## Searching among crystals that contain aluminium for a chosen maximum zone-centre phonon frequency without LO shift

The task is to find, among 9 crystals that contain aluminium, one with a maximum zone-centre phonon frequency without LO shift of 239.80 cm⁻¹, give or take 10.00 cm⁻¹. Candidates are calculated one by one with MACE-MPA-0 in MACE 0.3.16. The table below gives the mean atomic mass, already known, for each of the candidates.

| candidate | mean atomic mass (u) |
|---|---|
| AlGa7As6N2 (R3m) | 62.04 |
| AlIn2BSb4 (P-4m2) | 94.31 |
| Al5B2As5P2 (R3m) | 42.36 |
| TiAlRu (I4mm) | 58.64 |
| Al2GaInS6 (P-6m2) | 43.09 |
| ScAl2Sb3 (P-6m2) | 77.37 |
| VAlCo2O6 (R3) | 29.18 |
| BaHfAl2O6 (I-42m) | 46.58 |
| Nb4Al3C6 (P6_3/mmc) | 40.36 |

The choice is guided by what earlier results show for crystals that contain aluminium: those with a higher mean atomic mass mostly have a lower maximum zone-centre phonon frequency without LO shift.

The first candidate is Al5B2As5P2, with a maximum zone-centre phonon frequency without LO shift of 497.35 cm⁻¹.

That is too high, so the next candidate should have a higher mean atomic mass: ScAl2Sb3, with 77.37 u. It gives 238.51 cm⁻¹.

That settles it: this is the crystal that meets the target of 239.80 cm⁻¹.